The question addressed here is at which biaxial strain in the (010) plane the band gap of Cu2SiSe3 (Cc) equals 0.288 eV to within 0.006 eV. Calculations with PBEsol in GPAW are used to answer it. The available runs are restricted to the settings -2.4, -1.6, -0.8 and 0 %.

At -1.6 %, the first run yields 0.361 eV.

As the value is too high and its dependence on the setting is not yet known, the next run is placed at 0 %. It gives 0.288 eV. The value is within the tolerance of the target, so the search stops here, after two runs in total.